### Finding the biaxial strain in the (100) plane that gives TiNbN2 (P4/mmm) the wanted Fermi velocity

The aim is to locate the biaxial strain in the (100) plane for which TiNbN2 (P4/mmm) has a Fermi velocity of 7.97 ×10⁵ m/s, accurate to 0.02 ×10⁵ m/s, and FLEUR calculations at the PBEsol level serve this purpose. Calculations are available only at -2, -1, 0, +1 and +2 %, so the answer has to be drawn from these settings.

At 0 %, the initial calculation yields 8.05 ×10⁵ m/s.

The result exceeds the target, but one run alone does not reveal which way to move, so a further calculation at +2 % follows and gives 7.80 ×10⁵ m/s.

The last two results, joined by a straight line, point to a setting of about +0.6 %. The nearest one, +1 %, gives 7.97 ×10⁵ m/s.

The result is therefore close enough to the target, and the search concluded after three runs.